The question addressed here is which biaxial strain in the (0001) plane yields a band gap of 6.75 eV for BaZrSi3O9 (P-6c2), within 0.02 eV. It is answered by HSE06 calculations in VASP. Prior to these calculations, all structures had been relaxed with PBE. Only the settings -4.5, -3, -1.5 and 0 % could be sampled in the runs.

Starting at 0 %, the calculation yields 6.40 eV. With the first run placed at the extreme setting and its value too low, all remaining candidates lay on one side. Of these, -1.5 % was calculated next and yielded 6.61 eV.

The last two runs define a straight line that meets the target near -2.5 %. The closest setting that can be used is -3 %, which gives 6.71 eV. The change moved the result towards the target without reaching it, so the setting is advanced further to -4.5 %. This gives 6.75 eV. The result therefore agrees with the target of 6.75 eV within the tolerance, so no further runs were made. In total, four runs were required.